**Screening crystals of space group Pm for a given lattice parameter b**

We search 15 crystals of space group Pm for a lattice parameter b of 4.36 Å, within 0.01 Å, calculating one candidate after another with PBE+D3 as implemented in CP2K.

We already know the mean atomic mass of each candidate, collected in the table below.

| candidate | mean atomic mass (u) |
|---|---|
| AlGa2InBi2As2 | 106.13 |
| Zn2Cd2SeS3 | 66.34 |
| Si2Ge3Pb2C | 87.56 |
| AlGaSbP | 62.36 |
| Ga2In2As3P | 78.10 |
| AlInSbAs | 84.62 |
| Zn2Hg2SeS3 | 88.39 |
| Al2Ga2Sb3P | 73.71 |
| Al3GaSb2As2 | 68.00 |
| Ga2In2AsP3 | 67.12 |
| Ga3AlN4 | 36.52 |
| Al2Ga2Sb2AsP | 67.85 |
| Al3Ga3Sb4As2 | 77.25 |
| Al3GaSbAs2P | 56.66 |
| Bi3SbTe6 | 151.43 |

Earlier results for crystals of space group Pm show that those with a higher mean atomic mass mostly have a larger lattice parameter b, which helps guide the choice here.

The search opens with Al2Ga2Sb2AsP, and its lattice parameter b is 4.17 Å. That is too low, so we turn to a crystal with a higher mean atomic mass: Si2Ge3Pb2C, whose mean atomic mass is 87.56 u. It gives 4.02 Å. Here the trend fails: Si2Ge3Pb2C lands further from the target, so factors other than the mean atomic mass must play a part. The search goes on. With the result below the target, we try AlGa2InBi2As2, whose mean atomic mass of 106.13 u is higher. Its result is 4.35 Å. This crystal fits the target of 4.36 Å, which ends the search.